Finding a crystal with a given volume per atom among crystals that contain mercury

The task is to find, among 10 crystals that contain mercury, one with a volume per atom of 28.824 Å³ to within 0.400 Å³. I run MACE-MPA-0 in MACE 0.3.16 for one candidate after another. I start from the known mean atomic mass of the candidates, listed here.

| candidate | structure | mean atomic mass (u) |
|---|---|---|
| Zn2Hg2SeS3 | R3m | 88.39 |
| Cu2HgGeS4 | Ama2 | 66.07 |
| Zn2CdHg2Te5 | Imm2 | 128.23 |
| MgZnHg2S4 | Pmm2 | 77.39 |
| ZnCd2HgO4 | P3m1 | 69.35 |
| MgIn4HgS8 | F-43m | 67.19 |
| MgHgSe2 | R3m | 95.71 |
| Na4HgP2 | R-3m | 50.64 |
| Hg3P2 | P4_2/nmc | 132.74 |
| Hg3TeSeS | P3m1 | 140.07 |

The choice follows what earlier results show for crystals that contain mercury, namely that the volume per atom tends to rise with the mean atomic mass.

First I calculate ZnCd2HgO4 and get 16.168 Å³. That is too low, so I take a crystal with a higher mean atomic mass next: Hg3TeSeS, whose mean atomic mass is 140.07 u. It gives 31.805 Å³. Drawing a straight line through the last two points, I expect the target near a mean atomic mass of 126.59 u. I take Zn2CdHg2Te5, at 128.23 u the nearest one left, and get 33.895 Å³. The rule of thumb fails for Zn2CdHg2Te5: its result is further from the target. So the mean atomic mass does not settle it, and I keep searching. To bring the value down, MgHgSe2 is chosen for its lower mean atomic mass (95.71 u). Result: 29.049 Å³. The result lies within the tolerance, so this crystal is the one sought.